Matching a specified volume per atom among crystals of three elements

Among 13 crystals of three elements, a crystal with a volume per atom of 26.54 Å³ (tolerance 0.70 Å³) is sought. Each candidate is calculated separately with PBE in VASP.

For guidance, the previously known mean atomic mass of each candidate is listed.

```
candidate                  mean atomic mass (u)
NdTl2P3 (P6mm)                           107.65
Ga2Ge2O3 (Cmm2)                           47.53
MgZn2S3 (P3m1)                            41.87
TiTa3N4 (Pm-3m)                           80.84
CdHg3Se4 (P-4m2)                         128.76
Ti4HBr (F-43m)                            45.40
Ga4SeS (P4/mmm)                           64.99
NbAgC3 (cubic perovskite)                 47.36
Cd3Hg2Se5 (I-4m2)                        113.33
PrIrH2 (P6/mmm)                           83.79
BeCdTe4 (F-43m)                          105.30
ZrNb2N4 (Pm)                              47.58
Lu2Si2O (I4/mmm)                          84.42
```

Among crystals of three elements, a higher mean atomic mass has mostly gone with a larger volume per atom in earlier results. The next candidate is chosen on this basis.

Candidate 1: CdHg3Se4. Calculated volume per atom: 30.62 Å³. Since the value exceeds the target, the search moves to a lower mean atomic mass. NdTl2P3, at 107.65 u, gives 27.03 Å³. This is the crystal that was looked for. No further candidates are examined.